### Locating a prescribed volume per atom among crystals that contain lithium

We seek, among 14 crystals that contain lithium, one whose volume per atom is 9.369 Å³ within 0.500 Å³, calculating the volume per atom of one candidate at a time with PBE+D3(BJ) in VASP. Candidates and their known mean atomic mass:

| candidate | structure | mean atomic mass (u) |
|---|---|---|
| LiSe2ClO2 | Imm2 | 38.72 |
| LiAg | CsCl type | 57.41 |
| LiSbO2 | P3m1 | 40.17 |
| LiVBrN | P-6m2 | 37.95 |
| Li2AuGe | F-43m | 70.87 |
| LiMgSb | P4/nmm | 51.00 |
| Li2Au | I4/mcm | 70.28 |
| LiHO | Cmcm | 7.98 |
| LiH3CO3 | Pna2_1 | 8.75 |
| LiCuO | I4/mmm | 28.83 |
| LiGaSe2 | P-6m2 | 58.65 |
| LiO8 | C2/m | 14.99 |
| LiTi3O6 | P-3m1 | 24.65 |
| NaLiNbO2 | P3m1 | 30.97 |

The choice is guided by earlier results for crystals that contain lithium, in which those with a higher mean atomic mass mostly also have a larger volume per atom.

The first candidate is LiO8. Its volume per atom: 10.430 Å³. Since the last result is too high, the next candidate has a lower mean atomic mass: LiH3CO3, at 8.75 u, giving 9.430 Å³. This meets the target of 9.369 Å³, so the search ends with this crystal.